Finding a crystal with a wanted ionisation energy among films that contain magnesium

Among 13 films that contain magnesium, which reaches an ionisation energy of 6.094 eV to within 0.090 eV? Calculations with VASP 6.6.1 at the LDA level, one crystal at a time, decide it.

The band gap of each candidate is known from earlier calculations and listed below.

<table>
<tr><th>candidate</th><th>crystal structure</th><th>film</th><th>band gap (eV)</th></tr>
<tr><td>MgZn4S5(11-20)</td><td>R3m</td><td>5.7 Å</td><td>2.4</td></tr>
<tr><td>Mg3Cd2O5(110)</td><td>–</td><td>8 Å, Cd at the surface</td><td>0.9</td></tr>
<tr><td>MgSn2Br6(10-10)</td><td>P-31m</td><td>18.2 Å</td><td>1.8</td></tr>
<tr><td>Mg2Ge(110)</td><td>antifluorite</td><td>9.0 Å</td><td>0.2</td></tr>
<tr><td>MgHgS2(11-20)</td><td>R3m</td><td>6.1 Å</td><td>1.8</td></tr>
<tr><td>MgCd3O4(110)</td><td>–</td><td>14 Å, Mg at the surface</td><td>0.4</td></tr>
<tr><td>Mg2ZnO3(100)</td><td>P2_1/m</td><td>5.1 Å</td><td>1.0</td></tr>
<tr><td>Mg3ZnS4(110)</td><td>P4/mmm</td><td>10.2 Å</td><td>1.4</td></tr>
<tr><td>MgZn2TeS2(010)</td><td>–</td><td>12 Å, Te at the surface</td><td>1.1</td></tr>
<tr><td>MgZnO2(110)</td><td>P4/mmm</td><td>12.6 Å</td><td>1.4</td></tr>
<tr><td>MgF2(001)</td><td>rutile</td><td>4.5 Å</td><td>5.7</td></tr>
<tr><td>MgSiO3(001)</td><td>Pnma</td><td>9.5 Å</td><td>3.6</td></tr>
<tr><td>MgO(001)</td><td>rock salt</td><td>10.4 Å</td><td>3.8</td></tr>
</table>

Earlier results show that, for films that contain magnesium, the ionisation energy is mostly higher when the band gap is larger. This guides which candidate comes next. For Mg2Ge(110), the first candidate, the result is 3.980 eV. Below the target, hence MgSiO3(001) next, whose band gap of 3.6 eV is larger. Result: 6.993 eV. The last two results, joined by a straight line, suggest a band gap of roughly 2.6 eV. The remaining candidate nearest to it, MgZn4S5(11-20) at 2.4 eV, yields 6.134 eV. The target, 6.094 eV, is met within tolerance, so the search ends with this crystal after three runs.